# The density of GeS2 (I-42d) as a function of biaxial strain in the (001) plane

For GeS2 (I-42d) I wanted the biaxial strain in the (001) plane at which the density reaches 3.02 g/cm³, within 0.01 g/cm³. I searched for it with HSE06 calculations in the unnamed code. Runs can be done at -1.5, 0, +1.5 and +3 % and at no other setting.

The search began at 0 %, with a result of 3.07 g/cm³.
The current value is too high. Stretching a crystal usually lowers its density, so I chose +3 % as the next setting. It gave 2.98 g/cm³.
The last two runs put the target at about +1.7 % on a straight line. At +1.5 %, the nearest available setting, I got 3.02 g/cm³.
Since this lies within the tolerance, no further runs were needed. The search took three runs in total.